To find a crystal among 11 films that contain barium with an electron affinity of 1.87 eV (within 0.05 eV), I calculated candidates one at a time using HSE06@PBE in GPAW. All calculations start from structures already relaxed with PBE.

Based on earlier calculations, the candidates have the following band gap:

```
candidate,crystal structure,film,band gap (eV)
BaCl2(010),Pnma,7.1 Å,6.5
BaSeS(010),Cc,7.4 Å,2.0
BaLiBi(10-10),P-62m,14.5 Å,1.0
BaS(001),rock salt,12.9 Å,3.1
BaCa2F6(010),Immm,11.7 Å,7.3
Ba2LaTaO6(010),C2/m,6.1 Å,3.7
BaSrCl4(110),–,"10 Å, Sr at the surface",5.8
BaCO3(11-20),R3m,10.8 Å,5.6
Ba2AgSb(110),Heusler,11.8 Å,0.6
BaO2(001),I4/mmm,6.9 Å,4.2
BaSr2PbO4(11-20),–,"8 Å, Pb at the surface",3.9
```

Going by earlier results for films that contain barium, those with a larger band gap mostly have a smaller electron affinity. This guides which one to try.

The first candidate is BaSrCl4(110), and its electron affinity comes out as 1.58 eV. Since the result is below the target, I picked BaO2(001), with a smaller band gap of 4.2 eV, and got 1.48 eV. Here BaO2(001) breaks the rule of thumb, moving away from the target, so more than band gap matters. Since the result is below the target, I picked BaSeS(010), with a smaller band gap of 2.0 eV, and got 2.39 eV. A straight line through the last two results puts the target at a band gap of about 3.3 eV. Of those left, BaS(001) comes nearest (3.1 eV), and it gives 1.84 eV. With that, the search is over, since this crystal meets the target within tolerance.